# The strain along [001] under uniaxial stress at which Ag (fcc) reaches a target uniaxial stress

At which strain along [001] under uniaxial stress does the uniaxial stress of Ag (fcc) reach −0.549 GPa, within 0.070 GPa? PET-OMat-S calculations in UPET answer this. Runs are possible at -2, -1, +1 and +2 %, and at no other setting.

The search begins at +2 %, which gives 0.868 GPa. The current result is too high. We use the fact that more stretching needs more tensile stress and choose −1 % as the next setting. This run gives −0.257 GPa.

The linear estimate from the last two runs points to about −1.8 %. We run at −2 %, the closest available setting, and obtain −0.515 GPa. The result meets the target −0.549 GPa within the tolerance, and we stop here after three runs.